We sought to identify which of 11 films with (11-20) faces has an electron affinity of 2.25 eV, to within 0.10 eV, by calculating the electron affinity of one candidate at a time with HSE06@PBE in GPAW. Prior to these calculations, all structures were relaxed with PBEsol. For reference, the previously calculated band gap of each candidate is given in the table.

\begin{tabular}{lrrr}
\hline
candidate & crystal structure & film & band gap (eV) \\
\hline
LiYS2(11-20) & R-3m & 3.9 Å & 4.19 \\
Zn2TeS(11-20) & R3m & 4.0 Å & 3.60 \\
LiAlS2(11-20) & P3m1 & 7.5 Å & 3.82 \\
YAlO3(11-20) & P3m1 & 8.3 Å & 4.35 \\
MgZnCd2S4(11-20) & P3m1 & 8.0 Å & 3.28 \\
SnC(11-20) & wurtzite & 10.7 Å, H-capped & 2.77 \\
B2PN(11-20) & R3m & 7.2 Å & 1.05 \\
SiGe(11-20) & wurtzite & 7.8 Å, H-capped & 2.30 \\
Al3SbAs2(11-20) & P3m1 & 6.2 Å & 0.66 \\
Al2GaAsP2(11-20) & P3m1 & 3.9 Å & 2.73 \\
GaInO3(11-20) & R3c & 10.5 Å & 2.99 \\
\hline
\end{tabular}

For films with (11-20) faces, previous calculations indicate that those with a larger band gap mostly have a smaller electron affinity, and the next candidate was chosen on this basis. For the first candidate, Al2GaAsP2(11-20), the calculation gave 3.46 eV. Since the value was too high, LiAlS2(11-20) was calculated next, its band gap of 3.82 eV being larger. The result was 3.07 eV. With the result above the target, the search moved to YAlO3(11-20), whose band gap is larger at 4.35 eV, and obtained 1.58 eV. Linear estimation from the two most recent results points to a band gap of about 4.11 eV. Among the remaining crystals, LiYS2(11-20), with 4.19 eV, is closest and gave 2.16 eV. This crystal thus satisfies the target of 2.25 eV and concludes the search.